To find which of 8 crystals that contain yttrium has a formation energy within 0.0700 eV/atom of -3.6678 eV/atom, I calculated the candidates in turn with HSE06, using the unnamed code.

The table below lists the volume per atom of each candidate, which I took from earlier calculations.

```
candidate    structure  volume per atom (Å³)
LaYGa2O6           R32                  11.4
La3YO            Pm-3m                  28.1
Y3CuN            Pm-3m                  21.4
YCuO2             R-3m                  15.3
Y4Cu4SeS3O4       I4mm                  15.6
YGaO3             R-3c                  10.9
GdY3Sc4O12          Pm                  12.3
YBiSeO2           Cmcm                  17.9
```

The choice was guided by earlier results on crystals that contain yttrium: those with a larger volume per atom mostly also have a higher formation energy. First up was La3YO, at -1.1527 eV/atom. That was too high. I tried GdY3Sc4O12 next, with a volume per atom of 12.3 Å³, which is smaller, and found -3.7069 eV/atom. That makes this the crystal I was after, matching -3.6678 eV/atom closely enough.